Pressure needed for a target band gap in SrCaSn2O6 (P4/mmm)

Goal: find the pressure at which SrCaSn2O6 (P4/mmm) has a band gap of 2.309 eV, within 0.020 eV. We use TPSS calculations in VASP. Before these calculations, all structures had been relaxed with PBEsol. Values are available at 0, 1.5, 3 and 6 GPa. Other settings have no entries.

At 0 GPa, the first run gives 1.849 eV. At the end setting of the first run, the value was too low. So the search can only move one way. 1.5 GPa comes next, with a result of 1.971 eV. Drawing a straight line through the last two results puts the target near 5.7 GPa. The closest setting we can use is 6 GPa. The result is 2.318 eV. The target is met within the tolerance. The search ends after three runs.